We want the band gap of Sn2SeS3 (Pm) to be 0.597 eV, within 0.020 eV. The question is which biaxial strain in the (100) plane gives this. Calculations with LDA in VASP 6.6.1 answer it. The allowed settings are 0, +1, +2 and +3 %. We cannot run a calculation at any other setting.

The first setting is 0 %. The value there is 0.831 eV.

The first run used a setting at one end of the range, and its value is too high. Only settings on one side remain. The next run uses +1 %. It gives 0.725 eV.

Draw a straight line through the last two results. It meets the target near +2.2 %. We run at +2 %, the closest setting. The result is 0.608 eV.

This value is close enough to the target of 0.597 eV. The search stops here.

The table below lists all runs described above, in the order in which they were made.

```
strain (%)  band gap (eV)
0                   0.831
1                   0.725
2                   0.608
```